For ScGa2InO6 (R3), runs with LDA in VASP 6.6.1 search for the biaxial strain in the (0001) plane that brings the minimum direct gap to 3.34 eV, within 0.01 eV. Sampling is restricted to -1.5, -1, -0.5 and 0 %, with nothing in between.

The search begins at -1 %, with a result of 3.31 eV.

That is too low, and one run does not show which way to go, so a second run follows at -1.5 %. It gives 3.34 eV. The target of 3.34 eV is met within the tolerance, and the search is complete after two runs.